The task was to find a crystal with a longitudinal speed of sound of 8.267 km/s, within 0.200 km/s, among 12 crystals of space group Cm. Calculations used PET-MAD-S 1.6 in UPET, one crystal after another.

The mean atomic mass did not need calculating. It was known for all candidates, as follows.

\begin{tabular}{lr}
\hline
candidate & mean atomic mass (u) \\
\hline
AlIn4Sb3As2 & 100 \\
Si5Ge3PbC3 & 50 \\
Al4Cd2Se3S5 & 52 \\
Ga6Sb4AsP & 84 \\
ZrHf2TiN4 & 69 \\
Al4Ga2AsN5 & 33 \\
Cd2HgSeS2 & 95 \\
Be5HgTe6 & 84 \\
Cu2HgSiSeS3 & 66 \\
AlGaIn4P6 & 62 \\
HfSi4C5 & 35 \\
Ta3NbAs2P2 & 106 \\
\hline
\end{tabular}

We relied on a trend seen in crystals of space group Cm. Where the mean atomic mass was higher, the longitudinal speed of sound was mostly lower. The next candidate was picked on that basis.

1. Cd2HgSeS2 was calculated first. The longitudinal speed of sound was 3.524 km/s.
2. The value fell short, so we moved to a lower mean atomic mass. Al4Ga2AsN5, at 33 u, gave 8.238 km/s.

The crystal matched the target. We stopped here.